# How to tune the band gap of CsCaF3 (cubic perovskite) through the pressure

Here we search for the pressure that gives CsCaF3 (cubic perovskite) a band gap of 9.84 eV, to within 0.03 eV. The calculations are done with HSE06, using Quantum ESPRESSO. The crystal structures used here were relaxed beforehand with a different method, PBEsol. Before we look for an answer, keep in mind that calculations can only be run at a fixed set of settings, namely 0, 2, 4 and 6 GPa.

As a starting point we choose 4 GPa, and the calculation gives 9.69 eV. The value is below the target. With only one result, we do not yet know which direction raises it, so we try 2 GPa next and get 9.51 eV.

A linear estimate from the last two runs puts the target at about 5.7 GPa. The nearest setting we can use is 6 GPa, which gives 9.86 eV. We have reached 9.84 eV within the tolerance, and the search ends here.